The aim is to find the pressure that brings the mean nearest-neighbour distance of BaTiS3 (P6_3/mmc) to 2.6107 Å, with a tolerance of 0.0030 Å. Runs were done with SevenNet-0 in SevenNet 0.13.0. Only a fixed set of settings can be used for the runs, namely 0, 1.5, 3, 4.5 and 6 GPa.

Starting at 0 GPa, the result is 2.6285 Å.

The value so far is too high. Since pressure usually brings the atoms closer together, the next run uses 1.5 GPa, which gives 2.6118 Å. With this, the tolerance is satisfied and the search was stopped.